The task is to find the biaxial strain in the (11-20) plane at which the band gap of SiO2 (P3_121) reaches 5.56 eV, within 0.01 eV. We answer this with PBE+D3 calculations in VASP 6.6.1. We did not relax the structures with the same method. They had already been relaxed with PBE. The settings we are able to run are 0, +1, +2 and +3 %, and no others.

Our starting point is 0 %, with a result of 5.70 eV. The first run, at the outermost setting, gave a value that is too high. With that, the search can only move in one direction. Next comes +1 %, with a result of 5.64 eV. A straight line through the last two runs reaches the target at about +2.3 %. The nearest setting available is +2 %, which gives 5.56 eV. That is close enough to 5.56 eV, and the search ends after three runs.

For reference, here are all of the runs in the order they were carried out.

```json
[
  {"strain (%)": 0, "band gap (eV)": 5.70},
  {"strain (%)": 1, "band gap (eV)": 5.64},
  {"strain (%)": 2, "band gap (eV)": 5.56}
]
```